### A target elastic constant C33 among crystals of space group R3m that contain arsenic

I look for an elastic constant C33 of 106.2 GPa, within 1.0 GPa, among 10 crystals of space group R3m that contain arsenic. The calculations are done with GFN1-xTB in tblite, one crystal at a time.

From earlier calculations I already know the mean nearest-neighbour distance of each candidate:

```json
[
  {"candidate": "Ga7As5P2", "mean nearest-neighbour distance (Å)": 2.47},
  {"candidate": "Al3Ga4InAs8", "mean nearest-neighbour distance (Å)": 2.44},
  {"candidate": "AlIn6As2P5", "mean nearest-neighbour distance (Å)": 2.55},
  {"candidate": "Al7As3P4", "mean nearest-neighbour distance (Å)": 2.39},
  {"candidate": "Ga5As2P3", "mean nearest-neighbour distance (Å)": 2.45},
  {"candidate": "Ga5SbAs2P2", "mean nearest-neighbour distance (Å)": 2.48},
  {"candidate": "Ga4BAs5", "mean nearest-neighbour distance (Å)": 2.36},
  {"candidate": "B5As2P3", "mean nearest-neighbour distance (Å)": 1.99},
  {"candidate": "AlGa4SbAs4", "mean nearest-neighbour distance (Å)": 2.49},
  {"candidate": "Al5As2P3", "mean nearest-neighbour distance (Å)": 2.40}
]
```

Among crystals of space group R3m that contain arsenic, a larger mean nearest-neighbour distance has mostly gone with a lower elastic constant C33 in earlier results, so I let that steer the search.

The first candidate is Ga5As2P3. It gives 124.8 GPa. Since the value lies above the target, I choose a crystal with a larger mean nearest-neighbour distance. This is AlGa4SbAs4 (2.49 Å), which gives 106.6 GPa. This is near enough to 106.2 GPa, and I take this crystal as the one sought.